To find the biaxial strain in the (11-20) plane at which Ga2TeSe (R-3m) has an in-plane stress of 1.9 GPa (within 0.2 GPa), I ran PBEsol calculations in VASP 6.6.1. Runs are restricted to the following settings: -2, -1, +1 and +2 %.

I started at −2 %, which gives −2.2 GPa. So far the value is too low. The next setting follows from the fact that more stretching needs more tensile stress, which points to +1 %. Its result is 1.1 GPa. Drawing a straight line through the last two results gives roughly +1.7 %. The next run is at +2 %, the nearest available setting, and gives 2.0 GPa. This is close enough to 1.9 GPa, and the search ends after three runs.

The table below lists every run from the steps above in chronological order.

| strain (%) | in-plane stress (GPa) |
|---|---|
| −2 | −2.2 |
| 1 | 1.1 |
| 2 | 2.0 |